## Finding the strain along [0001] under uniaxial stress that gives AlGa4InAs6 (P3m1) a chosen volume per atom

Our question: at what strain along [0001] under uniaxial stress does the volume per atom of AlGa4InAs6 (P3m1) reach 24.57 Å³, within 0.01 Å³? We answer it with PET-OMat-S calculations in UPET. The answer must come from the settings we can actually run. Those are -1.5, -1, -0.5 and 0 %, and only those.

Run one, at −0.5 %, gives 24.65 Å³. We are too high at the moment. Recall that stretching a crystal usually gives it more volume. This points us to −1 %, which gives 24.57 Å³. That meets the tolerance. No further runs are needed.